**A survey of crystals that contain hafnium for a chosen longitudinal speed of sound**

The aim is to identify one of 12 crystals that contain hafnium with a longitudinal speed of sound of 1.87 km/s, accurate to 0.10 km/s, and PET-MAD-S 1.6 calculations in UPET are carried out candidate by candidate.

The mean nearest-neighbour distance of each candidate is known from earlier calculations and is listed in the following table.

| candidate | structure | mean nearest-neighbour distance (Å) |
|---|---|---|
| HfTiIr2Si4 | Pm | 2.415 |
| HfTiC2 | P4/nmm | 2.180 |
| HfTl2As2S6 | P-3 | 2.460 |
| Cs2HfI6 | Fm-3m | 3.138 |
| Zr2HfNb2N5 | R3m | 2.231 |
| ZrHf3CN3 | Pmm2 | 2.267 |
| Hf2TiC2N | I4mm | 2.216 |
| Hf5GeN8 | R-3m | 2.080 |
| HfTiPC | P3m1 | 2.313 |
| ZrHf3Si4C8 | Cm | 1.957 |
| Hf2TiC3 | P-3m1 | 2.260 |
| HfSnTe2S2 | Imma | 2.657 |

Earlier results for crystals that contain hafnium point to a common trend: where the mean nearest-neighbour distance is larger, the longitudinal speed of sound is mostly lower. This relation guided the choice of candidates.

Beginning with Hf5GeN8, one obtains a longitudinal speed of sound of 5.85 km/s.

The value lies above the target, which points to a candidate whose mean nearest-neighbour distance is larger. For HfSnTe2S2, with 2.657 Å, the result is 3.16 km/s.

Because the last value is too high, Cs2HfI6 is chosen next for its larger mean nearest-neighbour distance of 3.138 Å, yielding 1.89 km/s.

The crystal thus satisfies the requirement, and the search concluded after three runs.